Determination of the biaxial strain in the (0001) plane that gives Ga3InTeSe3 (P3m1) a specified mean nearest-neighbour distance

For Ga3InTeSe3 (P3m1), the biaxial strain in the (0001) plane is sought at which the mean nearest-neighbour distance equals 2.527 Å within a tolerance of 0.001 Å. The mean nearest-neighbour distance is calculated with r2SCAN+rVV10 using the unnamed code. Calculations are available only at -1.5, -0.75, 0, +0.75 and +1.5 %.

The search begins at -1.5 %, where the result is 2.515 Å. Stretching a crystal usually moves its atoms apart, as is known. As the value so far is too low, the search continues with -0.75 %, which produces 2.521 Å. A linear estimate from the last two runs places the target at about 0.00 %. The run is made at 0 %, the nearest available setting, and gives 2.527 Å. The result meets the target of 2.527 Å within the tolerance, so the search stops after three runs.